We want the pressure at which the volume per atom of NaYBi6 (P4/mmm) reaches 27.07 Å³, within 0.10 Å³. PBEsol calculations in VASP answer this. Our data set gives results at 0, 1.5, 3, 4.5 and 6 GPa only.

The first run, at 0 GPa, gives 29.05 Å³. Our current result is too high. Because pressure lowers the volume per atom, we choose 3 GPa next. That run gives 27.61 Å³. We draw a straight line through the last two results. It hits the target near 4.1 GPa. We run at 4.5 GPa, the closest setting, and get 27.02 Å³. This is close enough. We end the search here.